## Screening crystals of space group R3m by elastic constant C12

Among 13 crystals of space group R3m, the aim is one with an elastic constant C12 of 37 GPa, within 1 GPa. Candidates are calculated one after another with Stillinger-Weber in LAMMPS.

Below is the mean nearest-neighbour distance of each candidate, taken from earlier calculations.

```
candidate      mean nearest-neighbour distance (Å)
Zn2Hg6Te6SeS                                 2.588
CdZnS2                                       2.386
Cd3HgTe3Se                                   2.732
ZnCd2HgSe2S2                                 2.492
Cd3Hg2Te5                                    2.801
Zn5Te4Se                                     2.581
Hg5Te4Se                                     2.745
Cd4Hg4TeSe4S3                                2.582
Zn4CdTe2S3                                   2.428
Cd4HgTe4Se                                   2.743
Zn6CdTe4Se3                                  2.547
Cd5Te4Se                                     2.744
Zn3Hg2S5                                     2.385
```

In earlier results for crystals of space group R3m, the elastic constant C12 was mostly lower where the mean nearest-neighbour distance was larger. I took this as the guide for the search.

I started with Hg5Te4Se. Its elastic constant C12 comes out as 34 GPa. Below the target. Cd3HgTe3Se has a smaller mean nearest-neighbour distance, 2.732 Å, and gives 32 GPa. Contrary to expectation from mean nearest-neighbour distance, the result for Cd3HgTe3Se lies further from the target. The search continues with another candidate. Since the value is too low, the next choice is Zn2Hg6Te6SeS, whose mean nearest-neighbour distance is smaller at 2.588 Å. The result is 37 GPa. Zn2Hg6Te6SeS gives 37 GPa, which meets the target. The search took three runs.